At which biaxial strain in the (001) plane does the in-plane stress of Ti5TlS8 (C2/m) come to 1.99 GPa, within 0.20 GPa? I answered this with PET-OMAD-S calculations in UPET 0.3.1. The available settings are -2.4, -1.2, +1.2 and +2.4 %. No runs are possible between or beyond these values.

The search began at +1.2 %, with a result of 1.34 GPa.

The value so far is too low. Since more stretching needs more tensile stress, I moved to +2.4 %, which gave 2.56 GPa.

No setting met the tolerance. The target of 1.99 GPa lies between the results for +1.2 % and +2.4 %, which are neighbouring settings, but neither result is close enough. The closer of the two is +2.4 %, at 2.56 GPa. A straight line between the two results reaches the target at about +1.8 %.